Which of 8 crystals of four elements has a mean nearest-neighbour distance of 2.80 Å, within 0.03 Å? To find out, we run PBEsol calculations in VASP, one candidate per run. What we have to start with is the mean atomic mass of each one:

```
candidate           mean atomic mass (u)
Co3NiCu3Hg (P-6m2)                 78.34
TaGaGeC (R3m)                      83.83
K2AgBiSb2 (P-4m2)                 106.43
Fe5CoNiPt (P4/mmm)                 73.99
CrW2B2C (Amm2)                     75.55
Cd4SnSe3S2 (R-3m)                  86.94
Fe2NClF2 (Pmmm)                    33.19
Mg4TeSeS2 (R3m)                    45.99
```

Going by earlier results for crystals of four elements, those whose mean atomic mass is higher mostly have a mean nearest-neighbour distance that is larger. That steers the next pick.

The first candidate is CrW2B2C, and it gives 2.05 Å.

Below the target. Next is K2AgBiSb2, whose mean atomic mass is higher at 106.43 u, giving 3.23 Å.

From a straight line through the last two results, we'd want a mean atomic mass around 95.18 u. That points to Cd4SnSe3S2 (86.94 u), with a result of 2.78 Å.

Here we have it: this crystal is the one we wanted.